To find a crystal among 16 crystals of two elements whose volume per atom is 14.83 Å³, within 1.00 Å³, we run PET-OMat-S calculations in UPET 0.3.1 for one candidate at a time.

The following table gives the known mean atomic mass for every candidate.

<table>
<tr><th>candidate</th><th>structure</th><th>mean atomic mass (u)</th></tr>
<tr><td>Mn2C</td><td>I4/mcm</td><td>41</td></tr>
<tr><td>VAl</td><td>WC type</td><td>39</td></tr>
<tr><td>BaHg</td><td>CsCl type</td><td>169</td></tr>
<tr><td>TiMo3</td><td>Pm-3n</td><td>84</td></tr>
<tr><td>Cr3Ge</td><td>Pm-3n</td><td>57</td></tr>
<tr><td>GeC3</td><td>Imm2</td><td>27</td></tr>
<tr><td>SiS2</td><td>I-42d</td><td>31</td></tr>
<tr><td>MnIr3</td><td>P6_3/mmc</td><td>158</td></tr>
<tr><td>SnPb7</td><td>P3m1</td><td>196</td></tr>
<tr><td>InAu3</td><td>I4/mmm</td><td>176</td></tr>
<tr><td>Mn8Cr</td><td>I4/mmm</td><td>55</td></tr>
<tr><td>GdRu2</td><td>cubic Laves</td><td>120</td></tr>
<tr><td>Al4Te3</td><td>R-3m</td><td>70</td></tr>
<tr><td>Be12Co</td><td>I4/mmm</td><td>13</td></tr>
<tr><td>ScTa</td><td>P-3m1</td><td>113</td></tr>
<tr><td>LaN</td><td>P6_3/mmc</td><td>76</td></tr>
</table>

For crystals of two elements, a higher mean atomic mass mostly goes with a larger volume per atom, as earlier results show. We use this to choose among the candidates. Starting with Al4Te3, we obtain 24.79 Å³. This is too high, so we turn to a crystal with a lower mean atomic mass: Be12Co, with 13 u. It gives 8.05 Å³. The last two results, taken along a straight line, point to a mean atomic mass of about 36 u. Among those left, VAl with 39 u is nearest, and it gives 14.60 Å³. It matches the target of 14.83 Å³, and the search stops with this crystal.